Picking out one of the single layers by its electron affinity

Target: an electron affinity of 5.289 eV, within 0.090 eV, among 14 single layers. Each candidate is calculated separately with PBE in VASP.

Earlier calculations give the band gap of every candidate, listed below.

| candidate | band gap (eV) |
|---|---|
| WO2 | 1.4 |
| HfSn2S6 | 1.0 |
| La2Se2O | 0.3 |
| Mg2GeSe6S | 1.5 |
| Ge4Te3Se | 0.9 |
| VSeS | 0.0 |
| Ti2PtSe3S3 | 0.1 |
| MnBi2Se4 | 0.6 |
| SiGeSn2Se6S2 | 0.4 |
| AlHS2 | 2.0 |
| FeAu2SiS4 | 0.3 |
| InBiBr6 | 2.8 |
| HfNCl | 2.4 |
| Bi3Sb3Se5S4 | 0.6 |

Among single layers, a larger band gap has mostly gone with a smaller electron affinity in earlier results, so the search uses that as a guide. The first run is for FeAu2SiS4: 4.686 eV. That's too low, so next is a crystal with a smaller band gap: VSeS, at 0.0 eV. It gives 5.576 eV. A linear estimate from the two most recent results suggests a band gap of approximately 0.1 eV. The nearest remaining candidate is Ti2PtSe3S3, with 0.1 eV, which yields 5.227 eV. This crystal fits the target of 5.289 eV. The search ends here.